Using UPET with PET-MAD-S 1.6, we determined which biaxial strain in the (100) plane brings the volume per atom of HfSi3Ge3C (Pmm2) to 19.451 Å³, allowing a deviation of 0.050 Å³. Runs are available at -3, -2, -1 and 0 % and at no other settings.

A calculation at 0 % gives a value of 19.601 Å³.

The current value is too high. As stretching a crystal usually gives it more volume, the appropriate next setting is -1 %, and this yields 19.352 Å³. Settings -1 % and 0 % are adjacent among those available, and the target of 19.451 Å³ lies between their results, yet neither result falls within the tolerance. The closer of the two is -1 %, with 19.352 Å³. A linear interpolation between the two results reaches the target at about -0.6 %.